### A worked search through crystals with the zinc-blende structure for a given band gap

Here it is shown how one of 11 crystals with the zinc-blende structure can be found with a band gap within 0.100 eV of 1.423 eV. Each calculation is made with revPBE+D3(BJ) in CP2K 2026.2 and covers a single candidate.

Before the search is started, the known values of volume per atom for the candidates are listed, taken from earlier calculations.

| candidate | volume per atom (Å³) |
|---|---|
| CdSe | 28.352 |
| AlAs | 22.114 |
| GeC | 11.839 |
| PbTe | 47.299 |
| AlN | 10.174 |
| ZnSe | 22.381 |
| HgTe | 35.009 |
| CdTe | 34.145 |
| CdS | 24.974 |
| GaAs | 22.600 |
| BN | 5.801 |

From earlier results it is known that, for crystals with the zinc-blende structure, the band gap is mostly smaller when the volume per atom is larger. This rule, which is limited to crystals with the zinc-blende structure, is followed here. The calculation is first made for GaAs, giving 0.538 eV. A smaller volume per atom should bring the value up, so GeC is chosen, with 11.839 Å³. Its result is 1.818 eV. The value is too high. The next candidate is therefore AlAs, whose volume per atom of 22.114 Å³ is larger, and 1.485 eV is found for it. Since the result is close enough to the target, 1.423 eV, this crystal is taken as the answer.